To find the strain along [0001] under uniaxial stress at which AlAgO2 (P6_3/mmc) attains a band gap of 2.550 eV, within 0.020 eV, we performed a series of HSE06 calculations with VASP. All calculations were performed on structures that had previously been relaxed with r2SCAN. Since runs are possible only at 0, +1, +2 and +3 %, the answer is restricted to these values.

At 0 %, the initial run gives 2.880 eV. With the first run at the edge of the range giving too high a value, the search could continue in one direction only, and the run at +2 % then gave 2.661 eV. From a linear estimate through the previous two runs, the target should lie at about +3.0 %. The closest setting that can be used is +3 %, and it gives 2.549 eV. The result is thus within the tolerance, and the search concluded after three runs in total.